Dependence of the density of In4AsP3 (Amm2) on the share of In replaced by Ga

Which share of In replaced by Ga brings the density of In4AsP3 (Amm2) to 4.75 g/cm³, within 0.02 g/cm³, was established by successive PET-MAD-S 1.6 calculations with UPET. Calculations are available only at 0, 25, 50, 75 and 100 %, so the search is confined to these settings.

The first calculation, at 100 %, gives 4.45 g/cm³.
With the first run placed at one end of the range of settings and its result too low, the remaining candidates all lay on one side, and the following run, at 50 %, gave 4.74 g/cm³.
That result falls within the tolerance, which brought the search to an end.